### Finding the biaxial strain in the (001) plane that gives ZrNbCN (P4/mmm) a chosen density

For ZrNbCN (P4/mmm), the goal is a density of 7.50 g/cm³, with a tolerance of 0.01 g/cm³. The setting to vary is the biaxial strain in the (001) plane, and each run is a PBEsol calculation in GPAW. The available runs cover -0.5, 0, +0.5 and +1 % and nothing in between.

The search opens at 0 %, where the result is 7.63 g/cm³.
It is known that stretching a crystal usually lowers its density. With the current value too high, the search moves to +0.5 % and obtains 7.56 g/cm³.
A linear estimate from the last two results points to about +0.93 %. We run the nearest available setting, +1 %, and get 7.50 g/cm³.
The value meets the target of 7.50 g/cm³ within the tolerance. The search is complete after three runs.